# Adjustment of the density of Cd3SeS2 (P3m1) by biaxial strain in the (10-10) plane

The aim is to determine the biaxial strain in the (10-10) plane for which Cd3SeS2 (P3m1) attains a density of 5.309 g/cm³, within a tolerance of 0.010 g/cm³. The calculations are carried out in LAMMPS 22 Jul 2025 with Stillinger-Weber. Calculations are available only at the following settings: -3, -2, -1 and 0 %.

The first run, at 0 %, gives 5.161 g/cm³. So far the result is too low. It is known that stretching a crystal usually lowers its density. The search therefore moves to -1 %, which yields 5.235 g/cm³.

From the last two runs, a linear estimate puts the target at about -2.0 %. Of the settings available, -2 % lies closest, and there the result is 5.310 g/cm³. This value meets the target of 5.309 g/cm³ within the tolerance, which concludes the search.

A complete list of the runs, arranged in the order in which they were made, is given in the table below.

| strain (%) | density (g/cm³) |
|---|---|
| 0 | 5.161 |
| -1 | 5.235 |
| -2 | 5.310 |